**Crystals that contain zinc: search for a crystal with the required transverse speed of sound**

Calculations with PET-OMAD-S in UPET were run one candidate at a time to find which of 10 crystals that contain zinc gives a transverse speed of sound of 1.769 km/s within 0.040 km/s. Previously calculated volumes per atom of the candidates are listed below.

\begin{tabular}{lrr}
\hline
candidate & structure & volume per atom (Å³) \\
\hline
Zn6TeS5 & P31m & 20.50 \\
Sr3Ca3ZnAu2Hg & Amm2 & 29.91 \\
Y3Mg2Zn & P-3m1 & 24.82 \\
MgZn2Se2S & I-4m2 & 22.42 \\
ZnRh & CsCl type & 13.11 \\
VZn3 & Cu3Au type & 13.28 \\
MgZn2Se3 & I-4m2 & 23.58 \\
Sr3Zn6Sb2As4 & C2/m & 23.29 \\
ZnHgSeS & P3m1 & 23.74 \\
Mg3Zn4HgS8 & R3m & 21.13 \\
\hline
\end{tabular}

Among crystals that contain zinc, earlier data showed volume per atom and transverse speed of sound mostly moving in opposite directions: a larger volume per atom usually meant a lower transverse speed of sound. Candidates were picked accordingly. ZnRh was calculated first. Its transverse speed of sound came out at 2.764 km/s. With the result too high, the search moved to a larger volume per atom: ZnHgSeS (23.74 Å³), which gave 1.766 km/s. The requirement was met, and no further crystals were examined.